## Determination of the pressure that gives In4As3P (R3m) a prescribed mean nearest-neighbour distance

The question considered here is at which pressure the mean nearest-neighbour distance of In4As3P (R3m) reaches 2.5623 Å, to within 0.0050 Å. It is answered by calculations with PBEsol in VASP 6.6.1. The available settings are restricted to 0, 1, 2 and 4 GPa, and no intermediate values can be computed.

A first calculation at 0 GPa yields 2.6017 Å. At this stage the result is too high. It is known that pressure usually brings the atoms closer together, and the search therefore moves to 2 GPa, where the value is 2.5748 Å. Since the last result approached the target without reaching it, the setting is moved further on, to 4 GPa, yielding 2.5510 Å. For the neighbouring settings 2 GPa and 4 GPa, the results lie on either side of the target of 2.5623 Å. Neither is close enough to it. A linear estimate puts the target at about 3.1 GPa, and the closest of the available settings is 4 GPa, which gives 2.5510 Å.